The volume per atom of FeSb3 (Im-3) is to be brought to 23.98 Å³, within 0.01 Å³, by adjusting the strain along [111] under uniaxial stress. All runs use PBE in the unnamed code. The admissible settings are limited to -2.4, -1.6, -0.8 and 0 %.

Starting at 0 %, the value obtained is 24.20 Å³.

At this stage the result is too high. It is known that stretching a crystal usually gives it more volume. The search therefore moves to −1.6 %, where the value is 24.05 Å³.

On a linear estimate from the last two runs, about −2.35 % is required. The run at −2.4 %, closest to this, gives 23.98 Å³.

The value is sufficiently close to the target of 23.98 Å³, and the search is complete after three runs.